On the strain along [001] under uniaxial stress at which Ge (diamond) attains a set volume per atom

Sought: the strain along [001] under uniaxial stress at which the volume per atom of Ge (diamond) reaches 23.060 Å³, within 0.020 Å³. This is answered by calculations with PBEsol in Quantum ESPRESSO 7.5. Only the settings -1, 0, +1 and +2 % can be used for runs.

The first run is made at 0 %. Result: 22.832 Å³. The value so far is too low. Since stretching a crystal usually gives it more volume, +1 % was run next. It gave 22.937 Å³.

A linear estimate from the last two runs puts the target near +2.2 %. The closest setting available is +2 %, which gives 23.046 Å³. The target of 23.060 Å³ is met within the tolerance. The search is complete after three runs.